# MnTe (NiAs type): reaching a target uniaxial stress by varying the strain along [1-100] under uniaxial stress

For MnTe (NiAs type), the task is to find the strain along [1-100] under uniaxial stress at which the uniaxial stress comes to 0.42 GPa, give or take 0.05 GPa. The runs were done with MACE-MPA-0 in MACE 0.3.16. Keep in mind that we can only run the calculations at -1, -0.5, +0.5 and +1 %, so the answer has to be one of those settings.

The first run, at -1 %, gives -0.46 GPa.

The current result is too low, and more stretching needs more tensile stress. Putting those two together, the next setting to try was -0.5 %. It gave -0.22 GPa.

A straight line through the last two runs reaches the target at about +0.83 %. The nearest setting available is +1 %, which gives 0.44 GPa.

That is close enough to 0.42 GPa, so no further runs were needed.